At what number of layers does HfS2 (CdI2 type) reach a band gap of 1.736 eV, within 0.010 eV? I addressed this with a series of LAK calculations in VASP. For the geometries, I used structures relaxed beforehand with a different method, PBE+D3(BJ). Calculations can be carried out only at the following settings: 1, 2, 3 and 5 layers.

The first run, at 5 layers, gave 1.544 eV. My first run, at an end of the range of settings, fell short of the target. With every remaining setting on one side of it, I continued with 2 layers and obtained 1.739 eV. The result agrees with the target within the tolerance, and the search was complete after two runs.